The question is at which strain along [001] under uniaxial stress the density of W3Mo5N8 (C2/m) reaches 11.95 g/cm³, to within 0.01 g/cm³. We answer it by calculation with PBEsol in the unnamed code. It is worth stating the constraint explicitly: the only settings available for runs are -2, -1, 0, +1 and +2 %.

A first run at +1 % yields 12.00 g/cm³. The value so far is too high. Since stretching a crystal usually lowers its density, the next setting should lie on the side this indicates, and so we take +2 %, which gives 11.95 g/cm³. That lies within the tolerance of the target, so the search ends here.